Using MACE with MACE-MPA-0, a series of runs is made to locate the strain along [0001] under uniaxial stress at which the transverse strain of Cd4Hg2Te5S (P3m1) matches 0.277 % to within 0.050 %. Runs may be carried out at -2, -1, +1 and +2 %, and at no other settings.

A first calculation at -2 % returns 0.521 %. It is known that a crystal that is stretched in one direction usually shrinks across it. With the present value too high, the search therefore moves to -1 %, which returns 0.255 %. This run, at -1 %, gives 0.255 %, which is close enough to 0.277 %. The search took two runs.